The aim is to find the pressure at which Pb6Se5S (C2/m) has a density of 7.8 g/cm³, to within 0.1 g/cm³. Each run uses SevenNet-l3i5 in SevenNet. Results can be obtained at 0, 1, 2 and 4 GPa, but not at intermediate settings.

Starting at 4 GPa, the calculation returns 8.4 g/cm³. So far the result is too high. It is known that pressure raises the density. The search therefore moves to 2 GPa, which gives 8.1 g/cm³. A linear estimate from the last two results puts the target near 0.0 GPa. The closest setting available, 0 GPa, gives 7.8 g/cm³. The search ends here, after three runs. The result is within the tolerance.